Here is a search problem. Which of these 13 crystals of three elements has a volume per atom of 16.71 Å³ to within 0.70 Å³? We answer it with the unnamed plane-wave code at the PBEsol level, one candidate after another.

Each candidate's mean atomic mass is known in advance and listed here.

| candidate | structure | mean atomic mass (u) |
|---|---|---|
| GeSb4Te4 | P-3m1 | 119 |
| Zr2AlC | P6_3/mmc | 55 |
| In8SbAs7 | F-43m | 98 |
| CrAgS2 | R3m | 56 |
| Sn2Rh3S2 | R-3m | 87 |
| Al3GaSb4 | P-43m | 80 |
| HgSb2O6 | P-31m | 60 |
| BaMnO3 | cubic perovskite | 48 |
| BaZrO3 | cubic perovskite | 55 |
| TiHgO3 | R-3c | 59 |
| CaWO4 | I4_1/a | 48 |
| Al2GaN3 | Cm | 28 |
| Pd3PbC | Pm-3m | 108 |

Earlier results for crystals of three elements show that those with a higher mean atomic mass mostly have a larger volume per atom. We use this to guide the choice. We start with Al2GaN3, which gives 10.77 Å³. Since the result is too low, BaMnO3 comes next. Its mean atomic mass of 48 u is higher. The calculation gives 11.69 Å³. This is too low, so a crystal with a higher mean atomic mass is chosen next: HgSb2O6, with a mean atomic mass of 60 u. It gives 13.28 Å³. Drawing a straight line through the last two points, we expect the target near a mean atomic mass of 86 u. The closest candidate left is Sn2Rh3S2, at 87 u. Its result is 17.35 Å³. That matches the target of 16.71 Å³, so the search ends with this crystal.